We want to find the pressure at which Ti (P6/mmm) has a mean nearest-neighbour distance of 2.6487 Å, give or take 0.0030 Å. The runs use PBE in GPAW. The settings available for a run are 0, 2, 4 and 8 GPa, and nothing in between.

Our first setting is 0 GPa, which gives 2.7043 Å. Running 2 GPa next gives 2.6890 Å. This setting was chosen because the value was too high and pressure usually brings the atoms closer together. A linear estimate from the last two runs suggests 7.3 GPa. The nearest setting on offer is 8 GPa, and it gives 2.6484 Å. The result falls within the tolerance, which completes the search.

The runs described above are collected below in the order they were made.

| pressure (GPa) | mean nearest-neighbour distance (Å) |
|---|---|
| 0 | 2.7043 |
| 2 | 2.6890 |
| 8 | 2.6484 |